We look for the strain along [010] under uniaxial stress at which the volume per atom of Y3Sc3FeSb2 (Amm2) equals 23.61 Å³, allowing a tolerance of 0.02 Å³. The answer comes from calculations with PBEsol in Quantum ESPRESSO. The data set covers the settings -1, 0, +1 and +2 % and no others.

A first calculation at 0 % yields 23.42 Å³.
Because stretching a crystal usually gives it more volume, a result that is too low tells us which side to search on. The next run uses +2 % and gives 23.62 Å³.
Since this lies within the tolerance, the search is finished.